MgScGe2 (Amm2): biaxial strain in the (001) plane required for a given Fermi velocity

The biaxial strain in the (001) plane at which the Fermi velocity of MgScGe2 (Amm2) equals 4.28 ×10⁵ m/s, to within 0.02 ×10⁵ m/s, is found by calculations in CP2K 2026.2 with LDA. The crystal structures had been relaxed with PBEsol beforehand. Admissible settings: -1.6, -0.8, 0, +0.8 and +1.6 %. No intermediate values can be computed.

A first calculation at -1.6 % returns 4.51 ×10⁵ m/s.

The first run lies at a limit of the range, and its result is too high. Only one direction is left. The run at 0 % gives 4.28 ×10⁵ m/s.

The tolerance is met, so no further run is needed.